**The elastic constant C11 of crystals of space group P4/mmm that contain nitrogen: looking for a match**

Calculations with PET-OMat-S in UPET are used to identify which of 15 crystals of space group P4/mmm that contain nitrogen reaches an elastic constant C11 of 340.1 GPa, within 10.0 GPa. The candidates are treated one at a time. The following table gives the volume per atom for every candidate, taken from earlier calculations.

\begin{tabular}{lr}
\hline
candidate & volume per atom (Å³) \\
\hline
YGaN2 & 12.849 \\
Zr2CN & 12.582 \\
HfCrN2 & 10.586 \\
Mo2SiN & 13.058 \\
YAlN2 & 12.218 \\
Ti2SnBrN3 & 13.442 \\
TaWCN & 10.739 \\
BaNa2NCl & 24.945 \\
SmTi2AlN & 17.214 \\
ZrTi2VN4 & 10.223 \\
GaInN2 & 11.611 \\
Mg6Zn2BN & 17.331 \\
HfVN2 & 10.523 \\
SrCoNO2 & 11.656 \\
YInN2 & 14.033 \\
\hline
\end{tabular}

For crystals of space group P4/mmm that contain nitrogen, earlier work suggests a general tendency: where the volume per atom is larger, the elastic constant C11 is mostly lower. The search makes use of this. The search starts with SmTi2AlN, which gives 208.1 GPa. With the value below the target, Mo2SiN is chosen for its smaller volume per atom of 13.058 Å³. Its result is 283.9 GPa. Too low, then. Moving to a smaller volume per atom leads to GaInN2 (11.611 Å³), for which the calculation returns 338.9 GPa. The result identifies this crystal as the one sought, which concludes the search.